Among 8 crystals with the wurtzite structure, the one sought has a band gap of 5.64 eV, allowing 0.20 eV. Its band gap is obtained candidate by candidate with HSE06@PBE in GPAW. The crystal structures had been relaxed with PBEsol before these calculations.

Below, the candidates appear with their mean atomic mass, which is known in advance.

```
candidate  mean atomic mass (u)
AlAs                      50.95
AlSb                      74.37
CdS                       72.23
BeO                       12.51
AlN                       20.49
AgCl                      71.66
SiGe                      50.36
AlP                       28.98
```

Within crystals with the wurtzite structure, earlier results link a higher mean atomic mass to a smaller band gap in most cases, which guides the choice of candidates.

Starting with AlAs gives 2.37 eV. Since the result falls short of the target, AlN follows, its mean atomic mass being lower at 20.49 u. The result is 5.54 eV. Here the crystal that was looked for is found, and no further candidates are needed.